Finding a crystal with the wanted maximum zone-centre phonon frequency without LO shift among crystals of space group P4/nmm

Among 15 crystals of space group P4/nmm, we look for a maximum zone-centre phonon frequency without LO shift of 221.9 cm⁻¹, within 10.0 cm⁻¹. One candidate at a time, SevenNet-0 calculations in SevenNet give the maximum zone-centre phonon frequency without LO shift. The following table gives the mean nearest-neighbour distance of the candidates, taken from earlier calculations.

```
candidate,mean nearest-neighbour distance (Å)
CaTiBePb2,2.7608
ThSbTe,3.2367
YMnAs2,2.6554
CoNiPt,2.5145
ZrCoBC,1.8520
PrAl2Ag2,2.7399
ThSbSe,3.0246
CaTi2Sn2,2.9278
LiBeAs,2.4524
BaZnNF,2.3951
TaNbN,2.2640
ThSbS,2.8164
CoPdGe,2.3968
YMoSi,2.7178
InAuSn,2.9187
```

Among crystals of space group P4/nmm, a larger mean nearest-neighbour distance mostly goes with a lower maximum zone-centre phonon frequency without LO shift, according to earlier results. This guides which candidate we try.

First comes TaNbN, with a result of 430.5 cm⁻¹. Too high, so we pick YMnAs2, with a larger mean nearest-neighbour distance of 2.6554 Å, and get 227.9 cm⁻¹. This crystal matches the target of 221.9 cm⁻¹, and the search ends.